The aim is to find the pressure at which TiAlGeN (P-6m2) has a density of 4.23 g/cm³, within 0.02 g/cm³. Method: rev-vdW-DF2 in VASP 6.6.1. The search is limited to 0, 1.5, 3 and 6 GPa, as runs at other settings are not possible.

Starting at 0 GPa gives 4.08 g/cm³. 3 GPa comes next, because pressure raises the density and the value so far is too low. It gives 4.33 g/cm³. The last two results, joined by a straight line, hit the target at about 1.8 GPa. A run at 1.5 GPa, the nearest setting, gives 4.22 g/cm³. That result is close enough to 4.23 g/cm³. The search stops after three runs.